**Selection of a crystal with a given formation energy from crystals that contain cobalt**

For 16 crystals that contain cobalt, the formation energy is computed one by one with PBE using SIESTA 5.4.2, until a value of -0.62 eV/atom within 0.03 eV/atom is found.

The mean atomic mass of each candidate is already known and is listed below.

\begin{tabular}{lrr}
\hline
candidate & structure & mean atomic mass (u) \\
\hline
Fe5CoNi4 & C2/m & 57 \\
FeCoNi2 & F-43m & 58 \\
MgCoO2 & Pmn2\_1 & 29 \\
Al3CoNiRu & P4mm & 50 \\
MnFeCo3Ni3 & P4mm & 58 \\
TiCoCu2 & Pmmm & 58 \\
CoNi2Cu4Pt & P4mm & 78 \\
Co2NiMo2Si4 & P3m1 & 53 \\
CoPdSi2 & P2\_1/m & 55 \\
V2MnCoAs2 & R3m & 61 \\
Al2CoNi & Pm & 43 \\
CrCoB8 & C2/m & 20 \\
CoIrRu2 & I4/mmm & 113 \\
FeCo3Si3Ge & R3 & 49 \\
GaFe2Co & P4/mmm & 60 \\
Co3WSi3Ge & R3 & 65 \\
\hline
\end{tabular}

In earlier results for crystals that contain cobalt, the mean atomic mass and the formation energy mostly rise together: a higher mean atomic mass is accompanied by a higher formation energy. The choice of candidates follows this trend.

Starting with MgCoO2, the result is -1.64 eV/atom. The value falls short of the target. Next, CoNi2Cu4Pt is chosen for its higher mean atomic mass (78 u), and 0.09 eV/atom is obtained. As the value lies above the target, Al2CoNi is selected, having a lower mean atomic mass of 43 u. It gives -0.61 eV/atom. The crystal looked for is thus identified, its result matching the target of -0.62 eV/atom.